Calculations with PW91 in SIESTA 5.4.2 were run on one candidate at a time to find which of 15 crystals of two elements had a transverse speed of sound of 2.376 km/s, within 0.060 km/s. For each candidate, mean nearest-neighbour distance was available from earlier calculations and is shown here.

| candidate | structure | mean nearest-neighbour distance (Å) |
|---|---|---|
| Nb3Si | Pm-3n | 2.6370 |
| MgW2 | cubic Laves | 2.8454 |
| WN | WC type | 2.2077 |
| TiZn | R-3m | 2.7685 |
| YGa2 | P6/mmm | 2.6903 |
| Cu3Au | Cu3Au type | 2.6731 |
| Mg3P2 | P-3m1 | 2.6171 |
| LaH2 | fluorite | 2.4495 |
| SrGa2 | P6/mmm | 2.8466 |
| TaIr3 | Cu3Au type | 2.7744 |
| ZrCu | CsCl type | 2.8201 |
| InN | zinc blende | 2.2041 |
| VH2 | fluorite | 1.8217 |
| CdO | rock salt | 2.3856 |
| FeCu | P4/mmm | 2.5227 |

Earlier results for crystals of two elements showed that those with a larger mean nearest-neighbour distance mostly had a lower transverse speed of sound. This guided the choice of candidates.

1. Starting with VH2, the result was 4.461 km/s.
2. The value was too high. The search moved to a larger mean nearest-neighbour distance with TaIr3 (2.7744 Å), which gave 3.098 km/s.
3. To bring the value down toward the target, MgW2 was taken next for its larger mean nearest-neighbour distance of 2.8454 Å. The result was 2.380 km/s.

The tolerance was met with this crystal, and the search ended.